At which biaxial strain in the (0001) plane does Sn2SeS3 (P3m1) reach a volume per atom of 23.881 Å³, within 0.050 Å³? We settle this with PBE+D3(BJ) calculations done in VASP. Only the settings -2, -1, 0, +1 and +2 % are available for runs.

The search begins at 0 %, with a result of 23.338 Å³.

Our current value was too low. Physics helps here: stretching a crystal usually gives it more volume. That fixes the side of the next setting, +1 %, and the run there gave 23.602 Å³.

A linear estimate from the two most recent runs gives about +2.1 %. The nearest available setting is +2 %, which yields 23.855 Å³.

The value is within the tolerance, and we stopped the search at this point, after three runs in total.